Finding among crystals that contain rhenium a crystal with a target longitudinal speed of sound

The exercise asked which of 12 crystals that contain rhenium had a longitudinal speed of sound of 4.925 km/s, within 0.100 km/s. The longitudinal speed of sound was calculated with PET-OMat-S in UPET, one candidate at a time.

Before the search, we gathered the volume per atom of each candidate from earlier calculations:

```
candidate          volume per atom (Å³)
TiTaRe2 (P4mm)                     15.9
Ta2Re3 (R-3m)                      16.2
Co3Re (Imm2)                       11.7
Mn2ReSi (Heusler)                  11.9
Hf6Ga2Re (P-62m)                   20.1
Re3MoO12 (Cmmm)                    13.7
AlFe2Re (Heusler)                  12.4
Cr3Re (P4/mmm)                     12.6
Ta2ReMoP4 (P3m1)                   15.1
TaReMoP3 (Amm2)                    14.8
ReTeS (F-43m)                      21.8
ReO3 (ReO3 type)                   13.6
```

For crystals that contain rhenium, earlier results indicated that a larger volume per atom mostly went with a lower longitudinal speed of sound. We used this to choose among the candidates.

A first run was made for ReO3, giving 7.429 km/s.

The last value exceeded the target, so Hf6Ga2Re, with its larger volume per atom of 20.1 Å³, was calculated next, giving 3.606 km/s.

The last value fell short of the target, so Ta2Re3, with its smaller volume per atom of 16.2 Å³, was calculated next, giving 4.903 km/s.

The result was within the tolerance of the target, which identified this crystal as the one sought.